Finding the biaxial strain in the (100) plane at which InCuBr4 (C2/m) reaches a target mean nearest-neighbour distance

The aim of this search is to find the biaxial strain in the (100) plane at which the mean nearest-neighbour distance of InCuBr4 (C2/m) reaches 2.6389 Å, within 0.0020 Å. Each setting is checked by a calculation with r2SCAN+D3(BJ) in VASP. No runs can be made between the listed settings, which are -2.4, -1.2, 0, +1.2 and +2.4 %.

The initial run is made at 0 % and returns 2.6547 Å.
The value obtained so far is too high. Because stretching a crystal usually moves its atoms apart, the search moves to -1.2 %, which gives 2.6457 Å.
Following a straight line through the previous two runs, the target should lie near -2.1 %. The nearest setting that can be used is -2.4 %, and it yields 2.6377 Å.
This meets the target within the allowed tolerance, and the search ends with three runs in total.